The thickness of a hydrogen-capped film with (0001) faces at which the minimum direct gap of Si (P6_3/mmc) reaches 2.64 eV, within 0.04 eV, is determined from GLLB-SC calculations performed with GPAW 26.7.0. The geometries used here were obtained from an earlier relaxation with PBEsol. The accessible settings were limited to 6.3, 9.5, 12.6 and 15.8 Å, and no intermediate values were considered.

A value of 1.99 eV results from the initial calculation at 12.6 Å.

Being too low, this value is followed by a second run at 9.5 Å, which is needed to determine the direction of change and gives 2.19 eV.

The previous step brought the value closer to the target without reaching it. Continuing to 6.3 Å gives 2.63 eV.

The target of 2.64 eV is thus met within the tolerance, and no further runs were required.

The calculations described above are collected below, ordered as they were performed.

\begin{tabular}{lr}
\hline
thickness (Å) & minimum direct gap (eV) \\
\hline
12.6 & 1.99 \\
9.5 & 2.19 \\
6.3 & 2.63 \\
\hline
\end{tabular}